Among 10 crystals of the Cu3Au type, one with a Debye temperature of 261.57 K, within 6.00 K, is sought. Calculations use SevenNet-0 in SevenNet, one candidate per run. Earlier calculations provide the following volumes per atom for the candidates.

| candidate | volume per atom (Å³) |
|---|---|
| VZn3 | 14.084 |
| MnNi3 | 11.268 |
| Fe3Sn | 13.864 |
| MnPt3 | 15.223 |
| MnPd3 | 15.220 |
| InPt3 | 16.649 |
| Ni3Sn | 12.949 |
| YAl3 | 19.376 |
| FeCo3 | 11.198 |
| NiPt3 | 14.561 |

Earlier results for crystals of the Cu3Au type show that those with a larger volume per atom mostly have a lower Debye temperature. This guides the choice of the next candidate. Candidate one, VZn3, yields 319.16 K. The value is too high. InPt3, whose volume per atom is larger at 16.649 Å³, gives 195.86 K. From a straight line through the last two points, the target lies at a volume per atom of roughly 15.282 Å³. MnPt3, with 15.223 Å³, comes closest and gives 212.69 K. NiPt3 follows, chosen for its smaller volume per atom of 14.561 Å³. Result: 260.17 K. With this result inside the tolerance, this crystal is the answer. The search ends.